For TiSi2 (Fddd), the strain along [010] under uniaxial stress giving a transverse strain of 0.052 %, within 0.010 %, was sought. The runs used LDA in CP2K 2026.2. Runs were available for -1.5, -0.75, +0.75 and +1.5 %, and only for these.

Starting at +0.75 %, the calculation returned -0.047 %. It is known that a crystal that is stretched in one direction usually shrinks across it. With the value too low, -1.5 % was chosen next and gave 0.103 %. The straight line through the last two points crossed the target at about -0.73 %. At -0.75 %, the nearest setting, the result was 0.051 %. This lay close enough to 0.052 %, and the search was ended after three runs.

The table below lists each run described above, in chronological order.

```
strain (%),transverse strain (%)
0.75,-0.047
-1.5,0.103
-0.75,0.051
```